The aim is to find the share of S replaced by Se at which ZnS (zinc blende) has a band gap of 1.379 eV to within 0.040 eV, using PBEsol in FLEUR MaX-R8.1. Before the calculations, the structures were relaxed using PBE. Only 0, 25, 50, 75 and 100 % can be used as settings for the runs.

The run at 75 % comes out at 1.190 eV. That is too low, and one run does not show which way to go, so we tried 25 % next, which gives 1.602 eV. Linearly, the target should lie near 52 %. The closest setting available is 50 %, and it gives 1.356 eV. Close enough to 1.379 eV, so the search is complete.